My aim in this section is to find the pressure at which NiPtSiGe (Pm) attains a lattice parameter b of 3.482 Å, to within 0.002 Å. The calculations were done with PBEsol, using CP2K 2026.2. Calculations are available only at the following settings: 0, 2.5, 5 and 7.5 GPa.

The first run, at 0 GPa, gives 3.513 Å. The search has so far produced a value that is too high. As pressure usually shortens the lattice parameters, the setting to try next is 2.5 GPa. Its result is 3.497 Å. A straight line through the last two runs reaches the target at about 4.8 GPa. The nearest available setting is 5 GPa, and there I obtain 3.483 Å. This lies within the tolerance of the target, so I end the search here, after three runs.